The aim is to find, among 11 crystals that contain magnesium, one with a Young's modulus of 84.67 GPa, within 6.00 GPa. Candidates are calculated one after another with SevenNet-0 in SevenNet. Known values of the formation energy, from earlier calculations, are listed for each candidate below.

\begin{tabular}{lrr}
\hline
candidate & structure & formation energy (eV/atom) \\
\hline
MgGeO3 & C2/m & -2.1779 \\
MgZnSi2O6 & I222 & -2.5475 \\
Rb3NaMg4F12 & Im-3m & -3.2111 \\
Mg4SiSnO8 & F-43m & -2.5015 \\
MgZnSi2O6 & R3 & -2.4486 \\
Mg5Cd2O7 & I4/mmm & -2.1533 \\
Mg2ZnCdO4 & R-3m & -1.9282 \\
MgZnHgTe3 & Cm & -0.5109 \\
MgGeAsP & I2\_12\_12\_1 & -0.3140 \\
Mg3ZnSe4 & Pm-3m & -1.0144 \\
BaCaLiMgZn2 & Pm & -0.1510 \\
\hline
\end{tabular}

Among crystals that contain magnesium, a higher formation energy mostly goes with a lower Young's modulus, according to earlier results. The search uses this as a guide.

The first calculation, for Mg4SiSnO8, gives 183.65 GPa. Since the value is too high, Mg3ZnSe4 is chosen next for its higher formation energy, -1.0144 eV/atom. It gives 84.36 GPa. That settles it: this is the crystal that was looked for.